Finding the strain along [0001] under uniaxial stress at which MoP (WC type) reaches a target Fermi velocity

We want the strain along [0001] under uniaxial stress at which MoP (WC type) has a Fermi velocity of 6.191 ×10⁵ m/s. A tolerance of 0.010 ×10⁵ m/s is allowed. The runs use r2SCAN in GPAW 26.7.0. The setting is limited to a fixed set. It can take -0.8, 0, +0.8 and +1.6 %, and nothing in between.

We start at +0.8 %. The result is 6.394 ×10⁵ m/s. The value is too high. We do not yet know the direction, so we try 0 %. This gives 6.299 ×10⁵ m/s.

The last two runs define a straight line. It meets the target at roughly −0.91 %. At −0.8 %, the nearest setting, we get 6.189 ×10⁵ m/s. This is within the tolerance. The search ends after three runs.

Table of runs, in the order made:

| strain (%) | mean Fermi velocity (×10⁵ m/s) |
|---|---|
| 0.8 | 6.394 |
| 0 | 6.299 |
| −0.8 | 6.189 |